**Searching crystals that contain molybdenum for a target effective hole mass**

This search goes through 12 crystals that contain molybdenum until one reaches an effective hole mass of 0.81 mₑ within 0.02 mₑ. Calculations use GLLB-SC in GPAW, one candidate at a time. All calculations start from structures relaxed with PBE+D3(BJ).

Earlier calculations give the following values of band gap for the candidates.

```
candidate    structure  band gap (eV)
MoTeSe           P-3m1          0.587
WMo4S10             Cm          1.231
WMoSe4            Pmmn          1.252
WMo3S8            Imm2          1.237
W2Mo2SeS7           Pm          1.220
WMo3S8            Pmm2          1.216
WMo3Se5S3         P3m1          0.591
WMo2Se3S3           Cm          1.197
Mo2SeS3           C2/m          1.109
W2Mo2TeSe6S       P3m1          0.453
W3MoTe2Se6        P3m1          0.971
Mo2SeS3          P-3m1          0.908
```

In earlier results for crystals that contain molybdenum, the effective hole mass is mostly smaller where the band gap is larger. The search relies on this within these crystals.

1. Starting with WMo3S8 (Imm2), we obtain an effective hole mass of 0.69 mₑ.
2. Too low. The next candidate, W3MoTe2Se6, has a smaller band gap of 0.971 eV and gives 1.01 mₑ.
3. From a linear estimate, the target lies at a band gap of about 1.137 eV. Among the candidates left, Mo2SeS3 (C2/m) is closest with 1.109 eV, giving 0.80 mₑ.

The search therefore ends here, with this crystal as the one sought.